The aim is to find the pressure at which GeBi2Te2S2 (Imm2) has a lattice parameter c of 11.662 Å, to within 0.040 Å. The runs use PBE in VASP. The available settings are 0, 1.5, 3 and 6 GPa, and no others.

Run one is at 1.5 GPa and yields 11.880 Å. We are too high at the moment. Since pressure usually shortens the lattice parameters, 3 GPa is the sensible next step. It comes out at 11.650 Å. Close enough to the target of 11.662 Å. The search ends after two runs.